The goal is a crystal with a maximum zone-centre phonon frequency without LO shift of 191.43 cm⁻¹, within 30.00 cm⁻¹, from among 12 crystals of space group P2_1/m. Each candidate is computed separately using PET-OMAD-S in UPET.

Earlier calculations give the bulk modulus for every candidate. The values are as follows.

| candidate | bulk modulus (GPa) |
|---|---|
| InBiS2 | 43 |
| In6Se7 | 37 |
| PdPtSi2 | 171 |
| Nb4CN | 204 |
| Si2SnN4 | 188 |
| ScGaInN3 | 196 |
| NbMo | 201 |
| Al6Se7 | 48 |
| Si2CN4 | 261 |
| Zr2SiGe | 131 |
| Si2PbN4 | 170 |
| Cu2AgSn | 105 |

Among crystals of space group P2_1/m, a higher bulk modulus has mostly gone with a higher maximum zone-centre phonon frequency without LO shift in earlier results. The choice of candidates follows this.

1. The first candidate is PdPtSi2. Its maximum zone-centre phonon frequency without LO shift comes out as 391.93 cm⁻¹.
2. A value above the target calls for a lower bulk modulus. The choice is Cu2AgSn, whose bulk modulus is 105 GPa, and its result is 193.41 cm⁻¹.

This crystal fulfils the condition. The search ends after two runs.